Crystals of space group Cm that contain selenium with a chosen band gap

This entry searches 9 crystals of space group Cm that contain selenium for one with a band gap of 1.02 eV, within 0.04 eV. Each candidate is calculated in turn with HSE06@PBE in GPAW 26.7.0. Before these calculations, all structures had been relaxed with PBE. To guide the choice, the mean atomic mass is known for all candidates:

| candidate | mean atomic mass (u) |
|---|---|
| Sn4TeSeS6 | 73 |
| Cd4Te3Se | 114 |
| TaNbSe5 | 96 |
| ZnCd3Se4 | 90 |
| MgCd5Te3Se2S | 97 |
| InSb3Te4Se2 | 115 |
| Zn2CdSe3 | 80 |
| Cd12Te2Se9S | 98 |
| Mg6Te3Se2S | 60 |

For crystals of space group Cm that contain selenium, earlier results point to a simple pattern: the mean atomic mass and the band gap tend to move in opposite directions. A higher mean atomic mass mostly means a smaller band gap, and the choice follows from that. Starting with Cd12Te2Se9S, the calculation gives 1.29 eV. That is above the target. Next comes Cd4Te3Se, with a higher mean atomic mass of 114 u, and it gives 1.04 eV. This is the crystal that was being looked for, so the search ends here.